At what share of Ni replaced by Pd does FeNiPt (Cm) attain a net spin moment per atom of 1.351 μB, to within 0.008 μB? Calculations with r2SCAN in the unnamed plane-wave code are used to answer this. The calculations were performed on structures that had been relaxed with PBE beforehand. Within this study, a crystal can be evaluated at 0, 25, 50, 75 and 100 % only.

The initial setting is 50 %. This gives 1.375 μB. The result lies above the target. To establish which way to proceed, the calculation is repeated at 25 %, with the result 1.407 μB.

Drawing a straight line through the two most recent points, one expects the target at roughly 69 %. The run at 75 %, the nearest available setting, gives 1.335 μB. The adjacent settings 50 % and 75 % enclose the target of 1.351 μB between their results, and no further setting lies between them. Neither result is within the tolerance. The closest result is that of 75 %, 1.335 μB, and a straight line between the two reaches the target near 65 %.